Fe2Ni3 (R-3m): determination of the share of Ni replaced by Mn required for a specified lattice parameter a

We require the share of Ni replaced by Mn that brings the lattice parameter a of Fe2Ni3 (R-3m) to 2.512 Å (tolerance 0.001 Å). Runs were made with LAMMPS at the MEAM level. Only the settings 0, 4.76, 8.33 and 16.67 % are available for calculation.

The initial run was made at 4.76 % and gave 2.516 Å.

The value is above the target. With only one point the direction is unknown, so we tried 0 %, which gives 2.512 Å.

This is within tolerance of the target, so the search ends after two runs.